Finding the biaxial strain in the (100) plane that gives Zn2CdS3 (Imm2) the wanted band gap

I want to find the biaxial strain in the (100) plane at which Zn2CdS3 (Imm2) has a band gap of 2.614 eV, to within 0.008 eV. The runs use HSE06@PBE in GPAW. The crystal structures had been relaxed with PBE before these calculations. The calculations can be set up at -0.5, 0, +0.5 and +1 %, and at no other settings.

I start at 0 %, which gives 2.563 eV.

Too low so far. Since a single run gives no direction, a second one follows at +1 %, with 2.453 eV.

A linear estimate from the last two points puts the target near −0.46 %. I run at −0.5 %, the closest setting, and get 2.615 eV.

The result is within the tolerance, so no further runs are needed. The search took three runs in total.

The table below lists all runs described above, in the order in which they were made.

```
strain (%),band gap (eV)
0,2.563
1,2.453
-0.5,2.615
```